The biaxial strain in the (100) plane at which the in-plane stress of Ba2TiTaO6 (P4/mmm) reaches -3.77 GPa, within 0.70 GPa, was sought by calculations at the MACE-MPA-0 level with MACE 0.3.16. Calculations can be performed only at the following settings: -2.4, -1.2, +1.2 and +2.4 %.

The first run, at -2.4 %, gave -7.60 GPa. A value that is too low has been obtained up to this point. Since more stretching needs more tensile stress, the setting +1.2 % is selected next, and the result is 3.08 GPa. According to a straight line through the last two runs, the target lies at about -1.1 %. The closest setting available, -1.2 %, gave -3.50 GPa. This lies within the tolerance, and the search is ended.